The aim here is to find the biaxial strain in the (100) plane at which the band gap of Ti2Pb4Sb2O13 (Imm2) reaches 1.432 eV, within 0.007 eV. The calculations use PBE in Quantum ESPRESSO 7.5. The settings available for the runs were -1.5, -0.75, 0, +0.75 and +1.5 %, and no others.

The search begins at 0 %, with a result of 1.366 eV. Since the value is too low and one run leaves the direction open, we add a run at -1.5 %, giving 1.300 eV. A linear estimate from the last two runs puts the target near +1.50 %, so we run at +1.5 %, the closest setting available, and get 1.433 eV. With this result inside the tolerance, we can stop the search.

The table below lists all the runs described above, in the order in which they were made.

```
strain (%),band gap (eV)
0,1.366
-1.5,1.300
1.5,1.433
```